### Biaxial strain in the (001) plane required for a target volume per atom in Se (Pmma)

The question is which biaxial strain in the (001) plane brings the volume per atom of Se (Pmma) to 24.078 Å³, with a tolerance of 0.030 Å³. It is answered with r2SCAN+D3(BJ) calculations in VASP 6.6.1. Only the following settings can be computed: -3, -1.5, 0, +1.5 and +3 %.

Starting at -1.5 %, the result is 23.273 Å³. The value so far is too low. Since stretching a crystal usually gives it more volume, the next setting is 0 %, which gives 23.665 Å³. The linear estimate from the last two runs is about +1.6 %. The closest setting that can be run is +1.5 %, and it gives 24.019 Å³. The previous step did not go far enough, so +3 % is tried next, with the result 24.148 Å³. The target of 24.078 Å³ lies between the results for the neighbouring settings +1.5 % and +3 %. Neither result is within the tolerance, so the search ends without a match. The closest is +1.5 % at 24.019 Å³, and linear interpolation places the target near +2.2 %.